### Finding the share of Sn replaced by Ge that gives Si3Sn (P3m1) the wanted transverse speed of sound

So, for Si3Sn (P3m1), we're looking for the share of Sn replaced by Ge where the transverse speed of sound comes out at 4.565 km/s, within 0.040 km/s. Each run is an r2SCAN calculation in the unnamed code. The runs available to us cover 0, 33.3, 66.7 and 100 %, and nothing in between.

The first run, at 66.7 %, gives 4.292 km/s. Lower than we want. A single run can't show the direction, so we take 100 % next and get 4.573 km/s. Close enough to 4.565 km/s, and the search ends after two runs.